# Screening of crystals of two elements by onset of strong absorption

Search over 10 crystals of two elements. Target onset of strong absorption: 6.19 eV within 0.20 eV. Each candidate is a separate rev-vdW-DF2 calculation in VASP. The band gap of each candidate is known from earlier calculations. The table below lists them.

| candidate | band gap (eV) |
|---|---|
| ZrS2 (CdI2 type) | 0.74 |
| GeH4 (P2_12_12_1) | 5.61 |
| Te2C (Cmce) | 0.23 |
| P2S3 (Pnma) | 0.76 |
| Sb2S3 (Pnma) | 1.21 |
| SiO2 (CdI2 type) | 5.96 |
| GeH4 (C2/c) | 1.50 |
| Lu2S3 (Pnma) | 0.59 |
| SiS2 (CdI2 type) | 1.32 |
| PbS (Cmcm) | 1.06 |

Among crystals of two elements, a larger band gap mostly goes with a higher onset of strong absorption. This is known from earlier results. The search uses it to pick candidates. Starting candidate: GeH4 (C2/c), with 3.26 eV. The result is below the target. GeH4 (P2_12_12_1) has a larger band gap (5.61 eV) and is tried next. It gives 6.24 eV. This is the crystal that was looked for. The search ends here.